### Screening crystals that contain lead for a target bulk modulus

Which of these 14 crystals that contain lead has a bulk modulus of 50.2 GPa, within 4.0 GPa? The bulk modulus is calculated with SevenNet-0 in SevenNet 0.13.0, one candidate at a time. Here is the mean nearest-neighbour distance for each candidate, taken from earlier calculations.

```
candidate	mean nearest-neighbour distance (Å)
GePbB2O6 (R-3)	1.56
BaPbBr2F2 (R-3m)	2.90
K4AuPd3Pb4 (C222)	3.03
Si2Sn2Pb (R3m)	2.64
Ba4PbO5 (I4/mmm)	2.69
YbPbTe2 (R-3m)	3.21
HfTi2NbPb4O12 (Amm2)	2.05
CaPbB4C4 (I422)	1.79
MgPbB4C4 (P2/m)	1.77
SrNb2PbO6 (P4/mmm)	2.20
TaPb2BiO6 (R-3)	2.17
GePb3S4 (P4/mmm)	2.87
SrPbO3 (cubic perovskite)	2.32
ZnCu2PbS4 (I-42m)	2.36
```

Among crystals that contain lead, a larger mean nearest-neighbour distance has mostly gone with a lower bulk modulus in earlier results, and the search uses that as a guide.

First up is YbPbTe2. Its bulk modulus comes out at 32.5 GPa. The result is below the target, so the next candidate should have a smaller mean nearest-neighbour distance. K4AuPd3Pb4, with 3.03 Å, comes out at 28.7 GPa. Against the rule of thumb, K4AuPd3Pb4 moved the result away from the target. The mean nearest-neighbour distance clearly isn't the whole story, so the search goes on. Since that is too low, we pick GePb3S4, whose mean nearest-neighbour distance is smaller at 2.87 Å. Its result is 47.3 GPa. This crystal is the one we were after, and the search ends.